The target is a minimum direct gap of 2.10 eV ± 0.01 eV for CdS (wurtzite). The biaxial strain in the (11-20) plane is varied, and each setting is evaluated with HLE17 in VASP. Prior to these calculations, the structures had been relaxed using r2SCAN. Runs can be carried out at 0, +0.5, +1 and +1.5 % and at no other settings.

At 0 %, the first calculation yielded 2.23 eV.
The first run was made at the extreme end of the available settings, and its result was too high. Only settings on one side therefore remain, and +0.5 % was taken next. It gave 2.19 eV.
A straight line through the last two runs reaches the target at about +1.62 %. The nearest available setting, +1.5 %, gave 2.10 eV.
The required value of 2.10 eV is reproduced within the tolerance. No further settings were tried.